In this example we had 9 crystals of space group P4/mmm that contain arsenic and wanted to find one with an elastic constant C12 of 35.5 GPa, within 1.0 GPa. We calculated the elastic constant C12 with MACE-MPA-0 in MACE, one candidate at a time. Before starting, we collected the mean nearest-neighbour distance of every candidate from earlier calculations, as shown in the following table.

```
candidate    mean nearest-neighbour distance (Å)
CsMg4As2P                                 2.8051
ZrZn4Sb2As2                               2.6932
Ba3CaAs2O                                 2.7731
Li5MoAs2N                                 2.2263
Na6BiAs                                   3.1776
Li5ZrAs2N                                 2.2732
ZrZn4Bi2As2                               2.7316
Li6BiAs                                   2.7472
KMg4As2P                                  2.7655
```

Our choice was guided by earlier results for crystals of space group P4/mmm that contain arsenic. In those, a larger mean nearest-neighbour distance had mostly come with a lower elastic constant C12.

1. As the first candidate we took Ba3CaAs2O. The result was 16.3 GPa.
2. Too low. We moved to a crystal with a smaller mean nearest-neighbour distance and chose Li5ZrAs2N, at 2.2732 Å. Its result was 29.1 GPa.
3. We were below the target. Following the rule of thumb, we tried Li5MoAs2N, whose mean nearest-neighbour distance of 2.2263 Å is smaller. The result was 34.8 GPa.

This was the crystal we had been looking for, so the search stopped here.